To find which of 10 crystals that contain zinc has a minimum direct gap of 2.12 eV within 0.07 eV, calculations with PBE in VASP were carried out candidate by candidate. The mean atomic mass of each candidate is already known and is listed below.

\begin{tabular}{lr}
\hline
candidate & mean atomic mass (u) \\
\hline
Zn3Cd2Hg3S8 (P3m1) & 80 \\
ZnGeN2 (P2\_1/c) & 42 \\
Mg4Zn3O7 (R3m) & 29 \\
Ca3ZnO4 (Imm2) & 31 \\
Zn3Ga2O6 (R3m) & 39 \\
ZnCdC2S6 (R-3) & 39 \\
ZnS (zinc blende) & 49 \\
Zn5TeSe4 (I-4m2) & 77 \\
Zn6TeSe2S3 (P3m1) & 65 \\
Zn4S3O (P-43m) & 47 \\
\hline
\end{tabular}

The selection was guided by earlier results for crystals that contain zinc, in which a higher mean atomic mass is mostly accompanied by a smaller minimum direct gap. The search was begun with Zn4S3O, for which 1.06 eV was obtained. This result is too low, so a candidate with a lower mean atomic mass was taken next: Mg4Zn3O7, with a mean atomic mass of 29 u. It gave 2.17 eV. Since the result corresponds to the target of 2.12 eV, this crystal was taken as the one sought.